Exercise: at which biaxial strain in the (010) plane does the density of Ti3VSi2Ge2 (Pm) reach 5.57 g/cm³, within 0.02 g/cm³? Calculations with vdW-DF-cx in SIESTA 5.4.2 answer this. The available settings are limited to -2.4, -1.2, 0, +1.2 and +2.4 %.

We begin at 0 % and obtain 5.49 g/cm³. So far the result is too low, and stretching a crystal usually lowers its density. This points to −1.2 %, which gives 5.57 g/cm³. This lies within the tolerance, so the search ends after two runs.